Problem: which of 13 films that contain zinc has a surface energy of 0.227 J/m², within 0.050 J/m²? We calculate the surface energy one candidate at a time, with CHGNet 0.3.0 in the chgnet package. Before starting, we collect the mean nearest-neighbour distance of each candidate. These results come from earlier calculations and appear in the table below.

```
candidate,crystal structure,film,mean nearest-neighbour distance (Å)
MgZn2Te2Se(010),Imm2,6.4 Å,2.555
V2ZnAl(110),P4/mmm,5.5 Å,2.551
Mg3ZnO4(110),P4/mmm,10.6 Å,2.114
Mg2ZnO3(10-10),P-3m1,7.8 Å,1.980
ZnWO4(001),P2/c,12.3 Å,1.898
Mg2Zn2CdTe5(010),Imm2,8.9 Å,2.686
ZnTe(110),zinc blende,8.7 Å,2.617
Zn2BeTeSe2(11-20),P3m1,8.0 Å,2.333
Zn2SeS(11-20),R3m,7.8 Å,2.342
Zn2CdS3(100),I-4m2,5.9 Å,2.348
MgZnSe2(110),P4/mmm,10.9 Å,2.582
ZnBeO2(110),I-42d,6.0 Å,1.676
Sr2ZnWO6(010),P2_1/c,8.4 Å,2.001
```

Among films that contain zinc, a larger mean nearest-neighbour distance mostly goes with a lower surface energy. This is known from earlier results. It helps us choose the next candidate. The first candidate is Mg3ZnO4(110). Its surface energy comes out as 0.715 J/m². The result exceeds the target. The next candidate should have a larger mean nearest-neighbour distance. We take Zn2CdS3(100), whose mean nearest-neighbour distance is 2.348 Å, and obtain 0.314 J/m². The last result lies above the target. We pick V2ZnAl(110), since its mean nearest-neighbour distance of 2.551 Å is larger. Its result is 1.259 J/m². This is unexpected. The result for V2ZnAl(110) is further from the target, although its mean nearest-neighbour distance pointed the other way. Other factors besides the mean nearest-neighbour distance must matter. We carry on. We are above the target. We therefore move to a larger mean nearest-neighbour distance. The candidate Mg2Zn2CdTe5(010) has 2.686 Å and gives 0.132 J/m². A linear estimate from the last two results suggests a mean nearest-neighbour distance of about 2.675 Å. Among those left, ZnTe(110) is nearest, at 2.617 Å. Its result is 0.087 J/m². The rule of thumb fails for ZnTe(110). Its result lies further from the target. The mean nearest-neighbour distance is only a rough guide, and we continue. We are below the target. We therefore move to a smaller mean nearest-neighbour distance. The candidate MgZn2Te2Se(010) has 2.555 Å and gives 0.192 J/m². The value 0.192 J/m² for MgZn2Te2Se(010) lies within the tolerance. So MgZn2Te2Se(010) is the answer, found after six runs.